At which biaxial strain in its plane does the mean nearest-neighbour distance of TiVO4 (single layer) come to 1.9268 Å, within 0.0005 Å? Calculations with SevenNet-0, carried out in SevenNet, are used to answer this. Only the settings -0.8, 0, +0.8 and +1.6 % are available for the runs.

A first run is made at 0 %. It gives 1.9193 Å. The current value is too low. It is known that stretching a crystal usually moves its atoms apart, so the search continues with +1.6 %, which yields 1.9269 Å. The result agrees with the target of 1.9268 Å within the tolerance, so the search is complete after two runs.